The lattice parameter a of Ta2WMoS8 (P3m1) depends on the pressure. We look for the setting that gives 3.234 Å, within 0.001 Å. Each run uses rev-vdW-DF2 in CP2K 2026.2. We can run the calculation only at 0, 1, 2 and 3 GPa.

Run one uses 2 GPa and yields 3.225 Å.

Physics points the way here: pressure usually shortens the lattice parameters. With the value too low, we pick 0 GPa. The result is 3.244 Å.

Fit a straight line to the last two points. It predicts the target at about 1.1 GPa. At 1 GPa, the nearest setting, we obtain 3.234 Å.

This meets the target of 3.234 Å. The search ends.